Among 12 crystals of two elements, the aim is to find one whose band gap equals 2.140 eV to within 0.300 eV. Candidates are calculated one after another with r2SCAN+D3(BJ) in VASP 6.6.1.

The mean nearest-neighbour distance of the candidates, as obtained in earlier calculations, is summarised in the following table.

| candidate | structure | mean nearest-neighbour distance (Å) |
|---|---|---|
| LuS | rock salt | 2.66 |
| CdSe | zinc blende | 2.64 |
| RbI | CsCl type | 3.80 |
| GaTe | C2/m | 2.54 |
| Al2O3 | R-3 | 1.84 |
| CdS | wurtzite | 2.54 |
| Cs2S | rutile | 3.40 |
| In2Se3 | R-3m | 2.70 |
| GaS | P6_3mc | 2.33 |
| LiCl | wurtzite | 2.35 |
| ZnSe | zinc blende | 2.44 |
| IrTe2 | CdI2 type | 2.65 |

For crystals of two elements, earlier results indicate that the mean nearest-neighbour distance and the band gap mostly move in opposite directions: a larger mean nearest-neighbour distance tends to accompany a smaller value of band gap. The choice of candidates follows this. The calculation for Cs2S, taken first, yields 1.349 eV. This result is too low, so the next candidate has a smaller mean nearest-neighbour distance: LuS, with 2.66 Å. It gives 0.000 eV. Against the rule of thumb, the result for LuS lies further from the target. The mean nearest-neighbour distance alone does not determine the outcome, so the search proceeds. To raise the value, the next candidate is LiCl, with a smaller mean nearest-neighbour distance of 2.35 Å. Its result is 6.771 eV. Too high a value calls for a larger mean nearest-neighbour distance, so IrTe2 (2.65 Å) follows. It gives 0.000 eV. The result lies below the target. The search therefore moves to ZnSe, whose mean nearest-neighbour distance is smaller at 2.44 Å, and obtains 1.944 eV. This crystal fulfils the condition, which concludes the search.